The question was which of 11 crystals of space group Amm2 has a maximum zone-centre phonon frequency without LO shift of 900 cm⁻¹, within 20 cm⁻¹. We calculated the maximum zone-centre phonon frequency without LO shift for one candidate at a time with PBE in VASP. The volume per atom of each candidate was already known from earlier calculations and is listed below.

```
candidate   volume per atom (Å³)
SiPN3                      11.02
Li2NbBiO6                  15.38
BaMgTi2O6                  13.03
MgZn2CdO4                  14.03
In5PS4Cl2                  30.05
KLaTi2O6                   12.33
CaTi2PbO6                  13.26
Al2Ga2AsP3                 21.52
CaZn3Te4                   34.79
GeSiO3                     12.18
CaZn3S4                    23.81
```

Earlier results had shown that, for crystals of space group Amm2, the volume per atom and maximum zone-centre phonon frequency without LO shift mostly move in opposite directions, a larger volume per atom going with a lower maximum zone-centre phonon frequency without LO shift. This informed the choice. First calculated was BaMgTi2O6, with a maximum zone-centre phonon frequency without LO shift of 791 cm⁻¹. Too low. The next candidate, SiPN3, had a smaller volume per atom of 11.02 Å³ and came out at 1105 cm⁻¹. From a linear estimate through the last two results, the target lay near a volume per atom of 12.33 Å³. Of the candidates left, KLaTi2O6 came closest with 12.33 Å³. It gave 709 cm⁻¹. The value was below the target. We moved to a smaller volume per atom and took GeSiO3 (12.18 Å³), which gave 891 cm⁻¹. So this was the crystal in question, found after four runs.